### Target volume per atom search in crystals of space group Pm

Goal: among 11 crystals of space group Pm, find one with a volume per atom of 11.42 Å³ within 0.40 Å³. Each candidate is calculated in turn with revPBE using SIESTA. For guidance, the known mean atomic mass of each candidate appears in the following table.

| candidate | mean atomic mass (u) |
|---|---|
| Zn2PbAs | 103.2 |
| Si2GeN4 | 26.4 |
| CoPdPt2Si4 | 83.5 |
| NiPt3Si2Ge2 | 105.7 |
| Co3PtSi3Ge | 66.1 |
| Zn2PbBi | 136.7 |
| HfTi3Si4 | 54.3 |
| PdPt3Si3Ge | 106.1 |
| Sr2VSbO6 | 44.4 |
| Zn2PbSb | 114.9 |
| Pt2Ir2Si3Ge | 116.4 |

The choice is guided by earlier results for crystals of space group Pm: where the mean atomic mass is higher, the volume per atom is mostly larger too.

First up: HfTi3Si4, with a volume per atom of 15.80 Å³. Since the result exceeds the target, Si2GeN4 follows, with a lower mean atomic mass of 26.4 u, and yields 11.52 Å³. With a result matching 11.42 Å³, this crystal is the one looked for. It took two runs.